Finding a prescribed formation energy within crystals of space group R3m

The task is to find, among 10 crystals of space group R3m, a crystal whose formation energy is -0.49 eV/atom, with a tolerance of 0.05 eV/atom. Each candidate is calculated in turn using PBE in Quantum ESPRESSO 7.5. Earlier calculations give the volume per atom for every candidate, as set out in the following table.

| candidate | volume per atom (Å³) |
|---|---|
| TaNb2VC4 | 10.705 |
| SrCaPt3O8 | 14.116 |
| Hf4TiCN4 | 11.495 |
| CuSbSe2 | 26.535 |
| AlAgSeO | 19.321 |
| AlTlAsP | 25.936 |
| Al4GaN5 | 10.902 |
| Ga5As4P | 23.144 |
| ZnCdO2 | 14.537 |
| HfNbCN | 11.584 |

Within crystals of space group R3m, earlier calculations suggest that a larger volume per atom usually comes with a higher formation energy. That tendency guides which candidate is tried next.

We start with Hf4TiCN4. Its formation energy is -1.57 eV/atom. Since the value falls short of the target, the next candidate should have a larger volume per atom. This is Ga5As4P, at 23.144 Å³, which yields -0.36 eV/atom. The result is above the target. We therefore move to a smaller volume per atom and take AlAgSeO (19.321 Å³), which gives -1.06 eV/atom. This brings the search to a close after three runs. The target was -0.49 eV/atom, and the results indicate that the wanted crystal should have a volume per atom between 19.321 Å³ and 23.144 Å³. Since no untried candidate lies between these values, nothing further is computed. The best approach came from Ga5As4P, at -0.36 eV/atom.